## Pressure as a handle on the density of Zr2HfTiO8 (Pmm2)

The goal is to find the pressure at which the density for Zr2HfTiO8 (Pmm2) comes to 7.26 g/cm³, within 0.02 g/cm³. I ran PBEsol calculations in Quantum ESPRESSO at several settings. Only 0, 3, 6 and 12 GPa are available as settings for the runs, so intermediate values can't be checked directly.

I started at 0 GPa and got 7.16 g/cm³.
The current value is too low, and pressure raises the density. That makes 3 GPa the sensible next step. It gave 7.25 g/cm³.
That's within the tolerance, so the search is done.